Tuning the mean nearest-neighbour distance of Na2AgI3 (P-3m1) through the biaxial strain in the (0001) plane

Our question concerns Na2AgI3 (P-3m1): what biaxial strain in the (0001) plane brings its mean nearest-neighbour distance to 3.1065 Å, give or take 0.0010 Å? To find out, we run PBEsol calculations in SIESTA. Keep in mind that runs are available only at -0.8, 0, +0.8 and +1.6 %, so the answer has to be one of these values.

As a starting point we take 0 %, and the result is 3.1150 Å.

Our current result is too high, and we know that stretching a crystal usually moves its atoms apart. This tells us which side of the range to search, and the next run, with −0.8 %, gives 3.1069 Å. That is close enough to the target of 3.1065 Å, and the search stops after two runs.